### Sn2Te (P2_1/m): search over share of Sn replaced by Ge for a target lattice parameter b

I am searching for the share of Sn replaced by Ge that brings the lattice parameter b of Sn2Te (P2_1/m) to 4.3914 Å, within 0.0200 Å. Each run is an r2SCAN+rVV10 calculation in the unnamed plane-wave code. The settings open to me are 0, 37.5, 50, 87.5 and 100 %, and nothing else.

I started at 37.5 % and got 4.2709 Å. Too low. With a single point I cannot tell the direction, so I tried 50 % as well and got 4.2344 Å. Wrong direction. Next is 0 %, on the other side, which gives 4.3838 Å. This is within tolerance, so the search ends after three runs.